### In search of the right biaxial strain in the (0001) plane: the band gap of MoS2 (P6_3/mmc)

For MoS2 (P6_3/mmc), I searched for the biaxial strain in the (0001) plane that sets its band gap to 2.07 eV, within 0.01 eV, using PBE0 in PySCF 2.15.1. All structures were first relaxed with PBE+D3(BJ), and the calculations start from those. Only the following settings could be computed: -1, 0, +1 and +2 %.

I began with 0 %, which gives 2.05 eV.

Since the value is too low and one run cannot show the direction, I added a run at +1 %. It gives 2.02 eV.

The linear estimate from the last two runs is about -0.7 %. The nearest setting I can use is -1 %, which gives 2.07 eV.

That result lies within the tolerance, so three runs were all it took.